Our task is to find the share of S replaced by Te at which HfSnSe2S2 (C2) has a mean nearest-neighbour distance of 2.46 Å, within 0.01 Å. Calculations with PET-OMat-S, run in UPET, will answer it. The choice is restricted to 0, 25, 50, 75 and 100 %, since these are the only settings at which a run can be made.

We begin at 75 % and obtain 2.57 Å. Too high, then. One point says nothing about direction, so we add a run at 100 % and obtain 2.62 Å. By a straight-line estimate from the two latest runs, we need about 20 %. The closest setting is 25 %, which gives 2.48 Å. Right direction, not far enough. At 0 %, one step further, the result is 2.46 Å. That is close enough to the target of 2.46 Å, so we stop.